The question was which of these 13 crystals of space group Cm reaches a transverse speed of sound of 1.64 km/s, give or take 0.10 km/s. I worked through them one by one with PET-MAD-S 1.6 in UPET 0.3.1.

The table below lists the mean nearest-neighbour distance of each candidate, which I took from earlier calculations.

<table>
<tr><th>candidate</th><th>mean nearest-neighbour distance (Å)</th></tr>
<tr><td>Cu4GeSnTe6</td><td>2.59</td></tr>
<tr><td>Mg2Cd3Te4S</td><td>2.70</td></tr>
<tr><td>AlGa4In2AuSb8</td><td>2.67</td></tr>
<tr><td>Cd3HgPb2Te4Se2</td><td>2.78</td></tr>
<tr><td>Ta3NbN5</td><td>2.10</td></tr>
<tr><td>Si11Pb</td><td>2.38</td></tr>
<tr><td>In2SbP</td><td>2.63</td></tr>
<tr><td>Al4Cd2Se3S5</td><td>2.48</td></tr>
<tr><td>HfTa2Nb4N7</td><td>2.17</td></tr>
<tr><td>Ta2NbV2C5</td><td>2.13</td></tr>
<tr><td>Cd2PbTe2Se</td><td>2.78</td></tr>
<tr><td>Al7AsP6</td><td>2.38</td></tr>
<tr><td>Al4Ga2AsN5</td><td>1.95</td></tr>
</table>

I chose with one rule in mind: for crystals of space group Cm, earlier results show the mean nearest-neighbour distance and the transverse speed of sound mostly move in opposite directions, so a larger mean nearest-neighbour distance points to a lower transverse speed of sound. First up was Cu4GeSnTe6, at 1.86 km/s. That was too high. I tried In2SbP next, with a mean nearest-neighbour distance of 2.63 Å, which is larger, and found 2.17 km/s. The result for In2SbP moved away from the target, against the rule of thumb, so the mean nearest-neighbour distance clearly isn't all that counts. I carried on with the search. Since the result is too high, Cd3HgPb2Te4Se2 is chosen for its larger mean nearest-neighbour distance (2.78 Å). It gives 1.34 km/s. From a linear estimate based on the last two results, the target should be near a mean nearest-neighbour distance of 2.73 Å. The closest remaining candidate is Mg2Cd3Te4S, at 2.70 Å, which gave 1.67 km/s. So this one fits, and I did not need to look further.